Using PBE in CP2K, we search for the strain along [100] under uniaxial stress that gives Ti2Pt2SiGe (P-4m2) a density of 9.344 g/cm³, within 0.006 g/cm³. Only the settings -3.6, -2.4, -1.2 and 0 % were available for the calculations.

We start at 0 %, which gives 9.263 g/cm³. The value so far is too low. Since stretching a crystal usually lowers its density, the next setting should lie on the side that corrects this, so we try -1.2 %, which gives 9.305 g/cm³.

The straight line through the last two points meets the target at roughly -2.3 %. At -2.4 %, the closest available setting, the result is 9.343 g/cm³. That is close enough to the target of 9.344 g/cm³, and the search stops after three runs.